At which biaxial strain in the (11-20) plane does the mean nearest-neighbour distance of MgZnO2 (R-3m) reach 2.083 Å, within 0.002 Å? We answer this with PET-OMAD-S calculations in UPET. Runs can be carried out at -1.5, -0.75, 0, +0.75 and +1.5 % but not in between or beyond these settings.

The first run, at 0 %, gives 2.112 Å.

So far the value is too high. Since stretching a crystal usually moves its atoms apart, the next run moves to the side that this points to, with -1.5 %, and gives 2.082 Å. This is close enough to the target of 2.083 Å, within the tolerance, and the search ends after two runs.